**Searching crystals of four elements for a target electronic permittivity**

PBE calculations in VASP 6.6.1, one candidate at a time, are used to find which of 10 crystals of four elements has an electronic permittivity of 5.00 to within 0.10. From earlier calculations, the minimum direct gap of each candidate is known:

```
candidate           minimum direct gap (eV)
NaLaSO (P4/nmm)                         3.1
Zr2SiGeO8 (Cmm2)                        2.5
Zr2SnPbO6 (P4/mmm)                      2.1
Zn2Be2SeS3 (P3m1)                       2.1
LaYAl2O6 (R32)                          4.6
Ca2TaBiO6 (Pmm2)                        2.1
NaAlAsI (Fmmm)                          1.3
CaZn6CdS8 (P-42m)                       1.9
Ba3CaNb2O9 (P-3m1)                      2.9
MgZn6CdS8 (P-42m)                       2.0
```

Among crystals of four elements, a larger minimum direct gap has mostly gone with a lower electronic permittivity in earlier results. The search uses this to pick candidates. The search starts at LaYAl2O6, which gives an electronic permittivity of 4.46. Below target. Next is NaLaSO, with a smaller minimum direct gap of 3.1 eV: 4.94. The result is close enough to 5.00, and the search ends with this crystal.